We sought the share of Ba replaced by Sr at which the refractive index of BaO (NiAs type) reaches 1.947, within 0.006, using r2SCAN+D3(BJ) calculations in the unnamed code. Runs are available at 0, 33.3, 66.7, 83.3 and 100 % and at no other settings.

The initial setting of 100 % results in 1.904. Since the first run was made at an extreme setting and the value obtained was too low, the remaining settings all lie on one side. Of these, 66.7 % is the next, and it gives 1.966. A straight line through the last two runs reaches the target at about 77 %. The nearest available setting is 83.3 %, which gives 1.935. No available setting meets the tolerance. The target, 1.947, lies between the results for the neighbouring settings 66.7 % and 83.3 %, of which 83.3 % comes closer, at 1.935. Interpolating linearly between them places the target at approximately 77 %.